## Finding the biaxial strain in the (100) plane that gives Ga2Rh5As (Pbam) a chosen density

We want the density of Ga2Rh5As (Pbam) to come to 10.98 g/cm³, within 0.01 g/cm³, and ask which biaxial strain in the (100) plane achieves this. The answer comes from PBEsol calculations in VASP 6.6.1. Only the settings 0, +0.5, +1 and +1.5 % are open to calculation, and no values in between can be tried.

The search opens with a run at 0 %, which gives 11.03 g/cm³. So far the value is too high. Physics gives a clear hint here: stretching a crystal usually lowers its density. Following that hint, we move to +1 % and obtain 10.94 g/cm³. By a straight-line estimate from the two latest runs, we need about +0.56 %. The closest setting is +0.5 %, which gives 10.98 g/cm³. This result lies within the tolerance, which completes the search.